At which biaxial strain in the (0001) plane does the density of RbScO2 (P6_3/mmc) reach 4.853 g/cm³, within 0.020 g/cm³? We answer this with PBE calculations in the unnamed plane-wave code. Calculations can be done at -4.5, -3, -1.5 and 0 % only.

First run: 0 %, giving 4.504 g/cm³.

The last result is too low, and stretching a crystal usually lowers its density. The next setting is −3 %. It yields 4.739 g/cm³.

From a straight line through the last two points, the target lies at about −4.5 %. The run at −4.5 % gives 4.865 g/cm³.

This is within the tolerance, so the search ends.